Among 9 crystals of space group I4/mcm, we want the one whose minimum direct gap lies within 0.100 eV of 0.839 eV. We calculate the minimum direct gap for one candidate at a time with PBE, using SIESTA. Before these calculations, all structures had been relaxed with PBEsol.

For each candidate the mean atomic mass is known in advance. The values are as follows.

```
candidate  mean atomic mass (u)
LaScO3                    46.37
SrHfO3                    62.82
NaScTe2                   80.79
SrTaNO2                   62.91
NaInTe2                   98.25
Cs3ZnCl5                  71.26
ScAlO3                    23.99
AlTlF4                    51.23
NaAlTe2                   76.29
```

Among crystals of space group I4/mcm, a higher mean atomic mass has mostly gone with a smaller minimum direct gap in earlier results, and this guides which candidate to try next. The first candidate is NaAlTe2, and its minimum direct gap comes out at 1.323 eV. Too high. We move to a crystal with a higher mean atomic mass, namely NaScTe2 (80.79 u), which gives 0.801 eV. This crystal falls within the tolerance of the target, so the search ends with it.